CdZnS2 (P3m1): strain along [1-100] under uniaxial stress required for a given volume per atom

For CdZnS2 (P3m1), the volume per atom is to be brought to 22.29 Å³, within 0.01 Å³, by choice of strain along [1-100] under uniaxial stress. Each run is a calculation with PBE+D3(BJ) in SIESTA 5.4.2. Admissible settings: -3.6, -2.4, -1.2 and 0 %. No intermediate values can be computed.

First run: 0 %, result 22.46 Å³. The value so far is too high. Since stretching a crystal usually gives it more volume, the next run uses −2.4 %. It gives 22.29 Å³. The result lies within the tolerance, and the search stops here, after two runs.